For ZnHgSeS (R3m), I look for the biaxial strain in the (0001) plane that brings the in-plane stress to 1.72 GPa, with a tolerance of 0.30 GPa. Each run is a Stillinger-Weber calculation in LAMMPS. I can only run the calculation at the following settings: -3, -1.5, +1.5 and +3 %.

I start with a run at -3 % and obtain -2.98 GPa. My result is too low at this point. Since more stretching needs more tensile stress, the next setting should be -1.5 %. It gives -1.57 GPa.

A straight line through the last two runs reaches the target at about +2.0 %. The nearest setting available is +1.5 %, which gives 1.71 GPa. That is close enough to the target of 1.72 GPa, and I stop after three runs.

For reference, here are all the runs from this section, in the order I carried them out.

| strain (%) | in-plane stress (GPa) |
|---|---|
| -3 | -2.98 |
| -1.5 | -1.57 |
| 1.5 | 1.71 |